### Screening crystals of three elements for a target effective electron mass

This entry follows a search through 13 crystals of three elements for an effective electron mass of 0.241 mₑ, within 0.030 mₑ. Each candidate is calculated in turn with WC, using FLEUR. These calculations start from structures that were relaxed with PBEsol beforehand. Earlier calculations give the minimum direct gap of each candidate, listed below.

| candidate | structure | minimum direct gap (eV) |
|---|---|---|
| NaCuS | P4/nmm | 0.341 |
| RbSnF3 | cubic perovskite | 1.506 |
| AlGa4As5 | I-4 | 0.586 |
| NaLi7O4 | Cm | 4.302 |
| LaYO3 | P3m1 | 4.339 |
| KYO2 | R-3m | 4.234 |
| BaPb2S3 | P-3m1 | 1.086 |
| InAlSb2 | P-4m2 | 0.451 |
| InAlN2 | R3m | 0.816 |
| KSnF3 | cubic perovskite | 1.544 |
| Li4NCl | R-3m | 1.904 |
| Sc2GaN3 | I4/mmm | 0.413 |
| HfGeO4 | Cmmm | 1.606 |

Earlier results for crystals of three elements show that those with a larger minimum direct gap mostly have a larger effective electron mass. This helps decide which candidate to try next.

The search begins with InAlSb2, at 0.034 mₑ.

The result is below the target, so the next candidate should have a larger minimum direct gap. KSnF3, with 1.544 eV, comes out at 0.394 mₑ.

From the last two results, a straight line suggests a minimum direct gap of roughly 1.079 eV. We try BaPb2S3 (1.086 eV), the nearest remaining, and get 0.234 mₑ.

This crystal is the one we were after, and the search ends.